The aim was to find, among 12 crystals that contain niobium, a crystal with a shear modulus of 22 GPa within 4 GPa. Calculations used PET-OMat-S in UPET 0.3.1, one candidate after another.

The candidates and their formation energy, taken from earlier calculations, are given below.

```
candidate          formation energy (eV/atom)
NbWMo2 (Imm2)                           -0.07
HfNb3N4 (C2/m)                          -1.25
Ta2Nb3 (R-3m)                            0.00
NbW8 (I4/mmm)                           -0.03
Ta2NbCo9 (P-3m1)                        -0.21
ZrHf4NbN6 (P3m1)                        -1.68
Zr2HfNbW4Si8 (Pm)                       -0.37
NbSiC2 (Ima2)                            0.18
Ta4NbWCN5 (Pm)                          -0.93
NbGa2Ni9 (P4/mmm)                       -0.31
TiTaNbCo9 (P4mm)                        -0.22
Ta3Nb3Sb2 (R-3)                         -0.17
```

Earlier results for crystals that contain niobium show that those with a higher formation energy mostly have a lower shear modulus. We used this to guide the choice.

The first candidate is Ta2NbCo9. Its shear modulus is 117 GPa.

To lower the result, we chose Ta2Nb3, whose formation energy is higher (0.00 eV/atom). This gives 20 GPa.

The result is within the tolerance, so the search ends with this crystal after two runs.